The task is to find the thickness of a film with (111) faces at which SrF2 (fluorite) has a minimum direct gap of 8.434 eV, within 0.006 eV. The calculations are carried out with HSE06@PBE in GPAW. Before these calculations, all structures were relaxed using PBE. Calculations are possible at 6.8, 10.1, 13.5 and 16.9 Å, but not at any setting in between.

At 13.5 Å, the first calculation gives 8.407 eV. The result is below the target. To find which way to go, we make a second run at 6.8 Å, which gives 8.319 eV. This was the wrong direction. A run at 16.9 Å, on the other side, yields 8.435 eV. This result is close enough to the target, so no further runs are needed.